Among 14 crystals of three elements, a crystal with a longitudinal speed of sound of 4.24 km/s, within 0.20 km/s, is sought. Calculations with PET-OMAD-S in UPET are carried out for one candidate after another. Known values of the mean atomic mass for the candidates are given in the following table.

```json
[
  {"candidate": "Si4GeSn", "structure": "Imm2", "mean atomic mass (u)": 51},
  {"candidate": "RhSb2Se8", "structure": "P-1", "mean atomic mass (u)": 89},
  {"candidate": "InAuO2", "structure": "P6_3/mmc", "mean atomic mass (u)": 86},
  {"candidate": "AgPtMo6", "structure": "Pm-3", "mean atomic mass (u)": 110},
  {"candidate": "BaCaS2", "structure": "P4/mmm", "mean atomic mass (u)": 60},
  {"candidate": "Si3Ge4Pb", "structure": "Pmm2", "mean atomic mass (u)": 73},
  {"candidate": "Sc3Rh2Ru", "structure": "P-3m1", "mean atomic mass (u)": 74},
  {"candidate": "B5Sb2P3", "structure": "R3m", "mean atomic mass (u)": 39},
  {"candidate": "Al2HgS4", "structure": "I-4", "mean atomic mass (u)": 55},
  {"candidate": "Mg6Se5S", "structure": "Cm", "mean atomic mass (u)": 48},
  {"candidate": "VGaC2", "structure": "P3m1", "mean atomic mass (u)": 36},
  {"candidate": "Hf2Ti5N7", "structure": "Immm", "mean atomic mass (u)": 50},
  {"candidate": "RbSnI3", "structure": "cubic perovskite", "mean atomic mass (u)": 117},
  {"candidate": "AlWMo2", "structure": "P4_2/mmc", "mean atomic mass (u)": 101}
]
```

For crystals of three elements, earlier results indicate that the longitudinal speed of sound mostly falls as the mean atomic mass rises. Candidates were therefore chosen on this basis.

For the first candidate, VGaC2, a value of 6.77 km/s is found.

Since the value is too high, a candidate with a higher mean atomic mass is chosen. InAuO2 (86 u) gives 4.35 km/s.

The target 4.24 km/s is thereby met, so this crystal was taken as the one looked for.